Question: which pressure brings the minimum direct gap of AlN (wurtzite) to 4.5 eV, within 0.1 eV? We use PBEsol calculations in VASP 6.6.1 to find out. The available settings are 0, 2.5, 5 and 10 GPa. No other values can be used.

First we calculate at 0 GPa. This gives 4.1 eV. The first run used the setting at one end of the range, and its value is too low. Only settings on one side are left. The next run uses 2.5 GPa. It gives 4.2 eV. From the last two runs, a straight line points to about 10.0 GPa. We use 10 GPa, the nearest available setting. The result is 4.5 eV. The result is within the tolerance. The search is done.